Target for this search: a longitudinal speed of sound of 9.4 km/s, within 0.3 km/s, among 13 crystals of space group P6/mmm. The candidates are calculated one by one with PET-OMAD-S in UPET. For each candidate, the volume per atom is available from earlier work and is summarised here.

```
candidate	volume per atom (Å³)
LaGa2	22.98
CaPt5	17.79
CdCu5	13.53
LuB2	10.92
TiB2	8.37
Mg3ScB8	9.55
NbB2	9.11
ZrB2	10.08
HfTa3B8	9.18
ReMoO6	14.69
HfB2	9.76
MgSc3B8	9.73
CaCu5	14.48
```

For crystals of space group P6/mmm, previous results indicate that the longitudinal speed of sound is mostly lower when the volume per atom is larger. This is used to order the candidates.

The first calculation, for HfB2, yielded 6.7 km/s. The value lies below the target. The next calculation was for TiB2, which has a smaller volume per atom (8.37 Å³), and the result was 11.2 km/s. The straight line through the two latest results met the target at a volume per atom of about 8.93 Å³, and NbB2, at 9.11 Å³, was the nearest candidate left. It gave 8.5 km/s. After three runs, no crystal meeting the condition has been found. The results and the search rule together place the volume per atom of the wanted crystal between 8.37 Å³ and 9.11 Å³, a range that no remaining candidate occupies. Nearest to the target of 9.4 km/s was NbB2, with 8.5 km/s.